Target: minimum direct gap equal to 0.534 eV within 0.100 eV, among 13 crystals of four elements. Method r2SCANh, code VASP 6.6.1, one candidate per run. For reference, here is the mean nearest-neighbour distance of every candidate, taken from earlier calculations:

```
candidate,structure,mean nearest-neighbour distance (Å)
NbAlPb2O6,Fm-3m,2.0990
Cu2ZnSnS4,I-4,2.3253
In2AgAsSe2,I-4m2,2.6261
CdCu2SiTe4,I-42m,2.5867
Sc2AgAsSe2,I-4m2,2.5998
Mg2NbAlO6,Fm-3m,2.0091
Ca2NbAlO6,Fm-3m,2.0449
Sr2NbAlO6,Fm-3m,2.0825
CdAu2SiTe4,I-42m,2.6264
Li2CdSiTe4,I-42m,2.6126
HfZnCu2S4,I-4,2.3293
CdCu2SnS4,I-42m,2.3595
Li2CdSnS4,I-42m,2.4232
```

Previous results for crystals of four elements say that a larger mean nearest-neighbour distance mostly means a smaller minimum direct gap, at least within this group. The search relies on that. I started with CdCu2SiTe4. Result: 1.317 eV. Too high. Moving to a larger mean nearest-neighbour distance, I ran CdAu2SiTe4 (mean nearest-neighbour distance 2.6264 Å) and got 0.402 eV. A linear estimate through the last two runs gives about 2.6207 Å in mean nearest-neighbour distance. The closest candidate not yet run is In2AgAsSe2, at 2.6261 Å. It gives 0.591 eV. That is close enough to 0.534 eV to be within the tolerance, so this crystal is the one sought.